A target minimum direct gap among crystals that contain sulfur

Calculations with HSE06 in the unnamed code are run on one candidate at a time to find which of 15 crystals that contain sulfur has a minimum direct gap of 0.941 eV, within 0.100 eV. The crystal structures used here had already been relaxed with r2SCAN before these calculations were run. Each candidate's mean atomic mass was already known, and these values are collected below.

| candidate | structure | mean atomic mass (u) |
|---|---|---|
| Zn3Hg3Se2S4 | P3m1 | 90.3 |
| LaNbS4 | I4_1/a | 60.0 |
| Cd3TeS2 | P3m1 | 88.2 |
| Ga2S3 | Cc | 47.1 |
| Cd2SeS | I-42d | 84.0 |
| CdHg2S3 | Imm2 | 101.6 |
| CdZnS2 | R3m | 60.5 |
| Zn3Te2S | P3m1 | 80.6 |
| Be2GaCuS4 | I-42m | 34.9 |
| GaCuHg2S4 | I-4 | 82.8 |
| Hf3SnS8 | P2 | 75.9 |
| Rb4Ni3Pd3S8 | C2 | 60.8 |
| Pb6SeS5 | P-6m2 | 123.5 |
| BaZnSO | Cmcm | 62.7 |
| Be2AlCuS4 | I-42m | 29.6 |

In earlier results for crystals that contain sulfur, a smaller minimum direct gap mostly appears together with a higher mean atomic mass, and the search used this relation to decide which candidates to calculate. A first calculation, for Zn3Hg3Se2S4, returns 1.232 eV. That result is too high, so the next candidate is a crystal with a higher mean atomic mass: CdHg2S3, whose mean atomic mass is 101.6 u. It gives 0.920 eV. That result matches the target of 0.941 eV, so this crystal is the one that was sought.